# Tuning the lattice parameter b of Ga2TeSe (single layer): a search over share of Se replaced by S

The lattice parameter b of Ga2TeSe (single layer) is calculated at several values of share of Se replaced by S with PBE in GPAW, until it reaches 23.2667 Å to within 0.0200 Å. Results can only be obtained for 0, 33.3, 66.7 and 100 %.

The search begins at 33.3 %, which gives 23.1077 Å. This is too low, and a single run does not show which way to move, so a second run is made at 0 %. It gives 23.2690 Å. The result is within the tolerance, and no further runs are needed.